Reaching a chosen volume per atom in TaInN2O (C2/m) by adjusting the pressure

At which pressure does TaInN2O (C2/m) attain a volume per atom of 11.775 Å³, within 0.040 Å³? PET-OMat-S calculations in UPET 0.3.1 address this. Within this study, simulations are restricted to 0, 3, 6 and 12 GPa.

Starting from 0 GPa, the result is 12.494 Å³. At this stage the result is too high. It is known that pressure lowers the volume per atom. The search therefore moves to 6 GPa, which yields 12.101 Å³. The linear estimate from the last two runs is about 11.0 GPa. At 12 GPa, nearest to it, the result is 11.791 Å³. Agreement with the target of 11.775 Å³ is within the tolerance, which concludes the search after three runs.